The aim was a minimum direct gap of 3.93 eV for Sc2GaN3 (P-3m1), within 0.01 eV, by varying the biaxial strain in the (0001) plane. Calculations used PBEsol0 in the unnamed code. We took the structures from earlier relaxations with r2SCAN. Only -1.2, 0, +1.2 and +2.4 % are available as settings for the runs.

The first run, at 0 %, gives 3.85 eV. Too low. The next run, at -1.2 %, shows which way to go: it gives 3.75 eV. A straight line through the last two runs points to about +1.0 %. The run at +1.2 %, the nearest setting, gives 3.90 eV. The step was in the right direction but too short. A run at +2.4 % gives 3.93 eV. The search stops here, since the result matches 3.93 eV within the tolerance.